### Step by step: reaching a chosen mean nearest-neighbour distance in HfNiSn (half-Heusler) by changing the share of Hf replaced by Zr

At which share of Hf replaced by Zr does the mean nearest-neighbour distance of HfNiSn (half-Heusler) reach 2.6133 Å, within 0.0002 Å? We answer this with calculations using PBEsol in VASP. Runs are available at 0, 25, 50, 75 and 100 % and at no other settings.

A first calculation at 0 % yields 2.6128 Å. The value from the first run, made at the end of the range, is too low. The remaining settings all lie on one side, so 25 % comes next. It yields 2.6134 Å. This result is close enough to the target, so the search stops after two runs. An interpolation between the runs puts the exact target of 2.6133 Å at about 20.8 %.